A crystal with a chosen effective electron mass among crystals that contain zirconium

Aim: find which of 16 crystals that contain zirconium has an effective electron mass of 0.633 mₑ, within 0.040 mₑ. The effective electron mass is calculated with mBJ in VASP, one candidate at a time. The crystal structures were relaxed beforehand with PBEsol, a different method.

Known values of band gap from earlier calculations are given in the table for each candidate.

<table>
<tr><th>candidate</th><th>structure</th><th>band gap (eV)</th></tr>
<tr><td>Zr2NiPtSn2</td><td>R3m</td><td>0.75</td></tr>
<tr><td>ZrO2</td><td>Pca2_1</td><td>4.84</td></tr>
<tr><td>ZrHfGe2O8</td><td>I-4</td><td>5.51</td></tr>
<tr><td>ZrSiO4</td><td>Cmmm</td><td>2.67</td></tr>
<tr><td>ZrO2</td><td>P4_2/nmc</td><td>5.03</td></tr>
<tr><td>SrZrAl2O6</td><td>P4/mmm</td><td>2.54</td></tr>
<tr><td>Zr3Hf2O10</td><td>C2/m</td><td>4.73</td></tr>
<tr><td>ZrNiGe</td><td>half-Heusler</td><td>0.67</td></tr>
<tr><td>KZr2BiO6</td><td>P4/mmm</td><td>3.24</td></tr>
<tr><td>ZrGe2SnO6</td><td>Fm-3m</td><td>2.55</td></tr>
<tr><td>Sr3ZrTi2O9</td><td>P-3m1</td><td>3.24</td></tr>
<tr><td>BaZr2PbO6</td><td>Cm</td><td>4.36</td></tr>
<tr><td>ZrPtGe</td><td>half-Heusler</td><td>1.37</td></tr>
<tr><td>ZrSnO4</td><td>C2</td><td>4.60</td></tr>
<tr><td>BaSrZrSnO6</td><td>Pmmm</td><td>4.60</td></tr>
<tr><td>ZrSiC2</td><td>P6_3mc</td><td>1.20</td></tr>
</table>

Among crystals that contain zirconium, a larger band gap mostly goes with a larger effective electron mass, according to earlier results. We use this to choose the next candidate.

The first candidate, ZrSiO4, gives 0.734 mₑ.

Too high. So the next candidate has a smaller band gap. This is SrZrAl2O6, at 2.54 eV. Result: 0.819 mₑ.

SrZrAl2O6 moved the value away from the target, against the rule of thumb. The band gap alone does not decide the result. The search continues. Since the result was too high, ZrPtGe was chosen next for its smaller band gap of 1.37 eV. A value of 1.193 mₑ was obtained.

The result of ZrPtGe contradicts the rule of thumb. It lies further from the target. The band gap is not the only factor. The search goes on. Since the target has been exceeded, Zr2NiPtSn2 is chosen for its smaller band gap of 0.75 eV, and it gives 0.890 mₑ.

Above the target. Next candidate: ZrNiGe, with a smaller band gap of 0.67 eV. Result: 0.648 mₑ.

It matches 0.633 mₑ within the tolerance. The search ends with this crystal.